At what share of Se replaced by P does the lattice parameter c of W2TeSe2S (P3m1) come to 12.8464 Å, within 0.0030 Å? Calculations with CHGNet 0.3.0+D3(BJ) in the chgnet package will settle this. The calculations are limited to a fixed set of settings, namely 0, 5.56, 12.5 and 25 %, and no values in between are available.

Starting at 0 %, we find 12.9086 Å. With the first run at one end of the range and its value too high, there is only one direction left to search. 5.56 % comes next and yields 12.9053 Å. The last step went the right way but not far enough, so we go on to 12.5 %. This gives 12.9005 Å. That moved toward the target without reaching it. The next run is further on, at 25 %, and gives 12.8444 Å. That meets the tolerance, and we can stop after four runs. Between the runs, by interpolation, precisely 12.8464 Å corresponds to about 24.55 %.